**Which of the crystals of space group Pm has the wanted band gap**

Among 11 crystals of space group Pm, we look for a band gap of 3.615 eV, within 0.200 eV. Calculations with HSE06 in the unnamed code test the candidates one after another. Each crystal structure was first relaxed with PBEsol, then used in these calculations.

Known beforehand is the mean atomic mass of each candidate:

<table>
<tr><th>candidate</th><th>mean atomic mass (u)</th></tr>
<tr><td>HfTi2GeO8</td><td>39.57</td></tr>
<tr><td>MgZn2CdO4</td><td>41.43</td></tr>
<tr><td>Bi4Te3Se3</td><td>145.56</td></tr>
<tr><td>HfSi2GeO8</td><td>36.27</td></tr>
<tr><td>TaNb3O10</td><td>44.26</td></tr>
<tr><td>Zr2TiNiSi4</td><td>50.17</td></tr>
<tr><td>Si3Ge3N8</td><td>29.59</td></tr>
<tr><td>Zr2TiPdSi4</td><td>56.13</td></tr>
<tr><td>Zr2TiPtSi4</td><td>67.22</td></tr>
<tr><td>ZrTi2Pb3O9</td><td>63.50</td></tr>
<tr><td>Li4Mg2SiGeO8</td><td>19.07</td></tr>
</table>

A rule from earlier results applies to crystals of space group Pm. Those with a higher mean atomic mass mostly have a smaller band gap. So the mean atomic mass guides the choice.

Candidate one is Zr2TiNiSi4. Its calculated band gap is 0.000 eV. The value is below the target. Next is Li4Mg2SiGeO8, with a lower mean atomic mass of 19.07 u. It gives 6.132 eV. By a straight line through the last two points, the target needs a mean atomic mass near 31.84 u. Si3Ge3N8 is closest, at 29.59 u, and gives 4.827 eV. Linear estimate: mean atomic mass near 39.36 u. Of the remaining crystals, HfTi2GeO8 is closest (39.57 u). The calculation gives 4.947 eV. The result for HfTi2GeO8 moved away from the target. The rule of thumb failed here. Mean atomic mass is not all that counts. The search goes on. Since the value is too high, the next candidate is TaNb3O10, with a higher mean atomic mass of 44.26 u. Its result is 3.504 eV. This is close enough to 3.615 eV. The answer is TaNb3O10, with 3.504 eV, after five runs.